In this section, the strain along [1-100] under uniaxial stress was sought at which the volume per atom of HfMoN2 (P-6m2) reached 10.978 Å³ to within 0.009 Å³. The runs were made with PBE in VASP 6.6.1. Calculations could be performed at -3, -2, -1 and 0 %, and at these settings alone.

The first run, at -3 %, gave 10.858 Å³.

The current result was too low. As stretching a crystal usually gives it more volume, the setting was moved to -1 %, where the value came out at 10.972 Å³. This lay within the tolerance of the target, and the search ended there after two runs.